Using the unnamed code and PBEsol, we sought the share of Ga replaced by In at which the lattice parameter a of GaAlP2 (R3m) comes to 3.9582 Å, with a tolerance of 0.0080 Å. No setting other than 0, 33.3, 66.7 and 100 % can be run.

The run at 33.3 % comes first and gives 3.9089 Å.
This falls short of the target, but a single run cannot show the direction. At 0 %, the second run yields 3.8577 Å.
A linear estimate from the last two runs puts the target at about 65 %, so we run the closest setting, 66.7 %, and get 3.9601 Å.
That matches 3.9582 Å within tolerance, so the search stops here, after three runs.